Tuning the minimum direct gap of Li6BrClO2 (P4/mmm) by strain along [001] under uniaxial stress

I want to know at what strain along [001] under uniaxial stress the minimum direct gap of Li6BrClO2 (P4/mmm) comes to 4.58 eV, within 0.01 eV, and I determine this from PBE calculations run in ABINIT 10.8.3. I can run the calculation at 0, +1.2, +2.4 and +3.6 % and at no other setting.

The first run, at 0 %, gives 4.62 eV. The first run was at the end of the setting range, and its value was too high. With only one direction left, I moved to +2.4 %, which gave 4.53 eV. A straight line through the last two runs reaches the target at about +1.1 %. The nearest available setting is +1.2 %, which gives 4.58 eV. That is within tolerance, so I stopped there.